At what biaxial strain in the (001) plane does the volume per atom of Mg2TeSe (I-42d) reach 30.131 Å³, within 0.030 Å³? We answer this with r2SCAN calculations in the unnamed code. Runs are limited to -2.4, -1.2, 0, +1.2 and +2.4 %, and no intermediate settings are available.

The first run, at 0 %, gives 29.811 Å³. Physically, stretching a crystal usually gives it more volume. As the value so far is too low, the next run was made with +2.4 %, which yields 30.198 Å³. With the target between the values at 0 % and +2.4 %, the next setting is +1.2 %, lying between them. The result is 30.025 Å³. None of the available settings gives a result within the tolerance of the target value. The target, 30.131 Å³, lies between the results for +1.2 % and +2.4 %, which are adjacent settings. The closest result is 30.198 Å³, for +2.4 %, and a straight line between the two results meets the target at about +1.9 %.